Minimum direct gap among films that contain aluminium

Which of these 11 films that contain aluminium reaches a minimum direct gap of 4.7 eV? A miss of up to 0.1 eV is allowed. We compute the minimum direct gap of one candidate after another, using r2SCAN+D3(BJ) in the unnamed code.

Earlier calculations give the mean nearest-neighbour distance of each candidate. They are listed below.

```
candidate,crystal structure,film,mean nearest-neighbour distance (Å)
AlN(11-20),P6_3/mmc,6.6 Å,1.8731
Al2O3(10-11),R-3c,7.9 Å,1.7644
AlCuO2(10-10),P6_3/mmc,9.9 Å,1.8459
ScAl2InN4(11-20),P3m1,6.6 Å,1.9118
AlGaInAs3(010),Imm2,6.2 Å,2.4828
Al3GaO6(11-20),R-3,9.8 Å,1.8029
AlGa2N3(110),–,"10 Å, Al at the surface",1.8723
AlGa2P3(100),Imm2,11.7 Å,2.3321
NbAlO4(010),Pbcn,11.3 Å,1.8276
Y2ScAlO6(11-20),P-6m2,5.3 Å,1.9599
ZnAlInO4(11-20),R3m,6.6 Å,1.8937
```

Earlier results for films that contain aluminium show a pattern. Those with a larger mean nearest-neighbour distance mostly have a smaller minimum direct gap. This guides our choice.

AlCuO2(10-10) comes first. Its minimum direct gap is 2.4 eV.

The value falls short. We choose Al2O3(10-11) next, since its mean nearest-neighbour distance, 1.7644 Å, is smaller. It gives 4.7 eV.

The search ends here. This crystal is the one.